# Identifying a crystal with a target substitution energy among aluminium-doped crystals that contain selenium

Which of 8 aluminium-doped crystals that contain selenium has a substitution energy of -0.95 eV, within 0.10 eV? We calculated the substitution energy with rVV10 in the unnamed code, one candidate at a time. As a starting point, the table below lists the change in volume per atom of each candidate as obtained in earlier calculations.

| candidate | crystal structure | defect | change in volume (%) |
|---|---|---|---|
| Hf2SnSe3S3 | P3m1 | Al-doped, cell of 36 atoms | -2.6 |
| HgSnTeSe | Pm | Al-doped, −1.6% biaxial strain in the (100) plane, cell of 32 atoms | -0.7 |
| ZrSeS | Cm | Al-doped, cell of 36 atoms | -1.4 |
| SnSb2Te2Se2 | R3m | Al-doped, cell of 28 atoms | -0.6 |
| Nb2PdSe2S4 | C2/m | Al-doped, cell of 45 atoms | 0.5 |
| WSe2 | P6_3/mmc | Al-doped, cell of 24 atoms | 1.5 |
| TiSnSe4 | P3m1 | Al-doped, cell of 24 atoms | -3.3 |
| Ga3InSe4 | P3m1 | Al-doped, cell of 32 atoms | -1.0 |

Earlier results establish a tendency within aluminium-doped crystals that contain selenium: those with a larger change in volume per atom mostly have a higher substitution energy. The candidates were chosen with this in mind. The first candidate, Al-doped Ga3InSe4, gives a substitution energy of -0.75 eV. As the result exceeds the target, we turned to a crystal with a smaller change in volume per atom, namely Al-doped Hf2SnSe3S3 (-2.6 %), which yields -0.83 eV. To lower the result, we selected a crystal with a smaller change in volume per atom: Al-doped TiSnSe4, at -3.3 %. Its calculation yields -0.93 eV. The result lies within the tolerance, and this crystal is therefore the one sought.